We sought the strain along [001] under uniaxial stress at which the band gap of In2TeS (Fmmm) reaches 0.17 eV to within 0.01 eV, using r2SCAN calculations in the unnamed plane-wave code. Runs are available at -0.8, 0, +0.8 and +1.6 % and at no other settings.

We began at 0 %, which yielded 0.21 eV.

The value is too high, and one point alone does not indicate the direction of the trend. A second run at +0.8 % gave 0.24 eV.

From a linear estimate through the last two runs, the target should be reached at roughly -1.07 %. At -0.8 %, the closest accessible setting, the value was 0.17 eV.

With this value inside the tolerance, the search was concluded.